For CrCl3 (single layer), the question is which share of Cl replaced by Br gives a mean nearest-neighbour distance of 2.471 Å within 0.008 Å. Each run is a PW91 calculation in SIESTA. The entries for this crystal cover 0, 16.7, 66.7, 83.3 and 100 % and no other settings.

The first run, at 16.7 %, gives 2.383 Å.

Since the result falls short of the target and a single run cannot show the direction, 66.7 % is tried next. The result is 2.448 Å.

The last two results, joined by a straight line, point to about 84 %. At 83.3 %, the nearest setting, the result is 2.470 Å.

With this run the target of 2.471 Å is reached within the tolerance, after three runs in all.